## Finding the pressure that gives Cu2ZnSnS4 (I-4) a set minimum direct gap

We look for the pressure that brings the minimum direct gap of Cu2ZnSnS4 (I-4) to 1.42 eV, to within 0.03 eV, with mTASK calculations run in VASP. The calculations use structures relaxed previously with HSE06. The available settings are 0, 4, 8 and 16 GPa, and no others.

A first calculation at 0 GPa yields 1.10 eV. The first run used an end setting of the range and its result was too low, so only settings on one side remain. The next is 4 GPa, which gives 1.25 eV.

A linear estimate based on the last two runs gives about 8.5 GPa. The closest setting available is 8 GPa, with 1.41 eV. The result is close enough to 1.42 eV, and the search ends here.